**Crystals that contain selenium with a desired minimum direct gap**

Using GPAW with MS2, we screen 12 crystals that contain selenium one by one for a minimum direct gap of 2.034 eV within 0.080 eV. The calculations use structures previously relaxed with PBEsol.

The mean atomic mass, already known, is listed for each candidate:

| candidate | structure | mean atomic mass (u) |
|---|---|---|
| TaNbCu6Se8 | P-42m | 80.43 |
| Zn2SeS | P-4m2 | 60.45 |
| Sn2Pb3Te4Se | Cm | 144.84 |
| CdSe | wurtzite | 95.69 |
| Zn4SeS3 | P3m1 | 54.58 |
| GaInCu2Se4 | I-4 | 78.44 |
| Li3TaTe2Se2 | Cmm2 | 76.86 |
| TaAu3Te2Se2 | Cmm2 | 148.13 |
| ZnCd2Se3 | I-4m2 | 87.85 |
| Pb3TeSeS | P3m1 | 143.37 |
| MgSnSe2 | R-3m | 75.24 |
| MgScSe2I | I-4m2 | 70.82 |

For crystals that contain selenium, earlier results link a higher mean atomic mass mostly to a smaller minimum direct gap. This guides the selection.

1. The calculation begins with GaInCu2Se4 and yields 0.161 eV.
2. To raise the result, the next candidate has a lower mean atomic mass: Zn4SeS3 at 54.58 u, yielding 2.006 eV.

This crystal fulfils the requirement, and the search is complete after two runs.